The task is to find which of 11 crystals of space group Immm that contain boron has a lattice parameter a of 2.96 Å, within 0.01 Å. We calculate the lattice parameter a one candidate at a time with PET-OMat-S in UPET 0.3.1.

Each candidate's mean atomic mass is already known and appears below.

```
candidate  mean atomic mass (u)
ZrTiB4                     30.4
Fe2WB4                     48.4
ZrNbB4                     37.9
MgScB4                     18.8
CoW2B2                     89.6
WB4                        45.4
CrB4                       19.0
PdW2B2                     99.1
MoB4                       27.8
ScTiB4                     22.7
Sc2BN3                     23.8
```

Among crystals of space group Immm that contain boron, those with a higher mean atomic mass mostly have a larger lattice parameter a, according to earlier results. We use this to choose the next candidate.

We start with ZrNbB4, which gives 3.15 Å. Too high. The next choice is CrB4, with a lower mean atomic mass of 19.0 u, and it returns 2.86 Å. The straight line through the two latest results hits the target near a mean atomic mass of 25.5 u. Sc2BN3, at 23.8 u, is the nearest remaining choice and returns 2.89 Å. The value undershoots, so we select ZrTiB4, whose mean atomic mass of 30.4 u is higher. This gives 3.11 Å. A straight line through the last two results puts the target at a mean atomic mass of about 25.9 u. The closest remaining candidate is MoB4, at 27.8 u, and it gives 2.97 Å. This crystal fits the target of 2.96 Å, and the search stops here.